Matching a wanted density within crystals of space group R3m

Among 13 crystals of space group R3m, we look for a density of 8.634 g/cm³ within 0.200 g/cm³, calculating one candidate after another with LDA in CP2K. The table below lists the mean atomic mass of each candidate, which is already known:

| candidate | mean atomic mass (u) |
|---|---|
| Cu3AsSe3S | 67 |
| Sc2Al2GaN5 | 28 |
| Pb2SeS | 131 |
| ScAlO3 | 24 |
| Ga2In3As5 | 86 |
| Al4GaN5 | 25 |
| AlCdBiTe | 119 |
| ZrSnPb2O6 | 72 |
| Ga2PN | 46 |
| GaInS2 | 62 |
| SiSn | 73 |
| GaCuAsCl | 61 |
| Si7Sn | 39 |

For crystals of space group R3m, earlier results link a higher mean atomic mass to a higher density in most cases. Candidates are picked with this in mind.

The calculation for AlCdBiTe, the first candidate, yields a density of 6.173 g/cm³. The result falls short of the target. We move to a higher mean atomic mass and take Pb2SeS (131 u), which yields 8.471 g/cm³. This is within the tolerance, so this crystal is the one sought.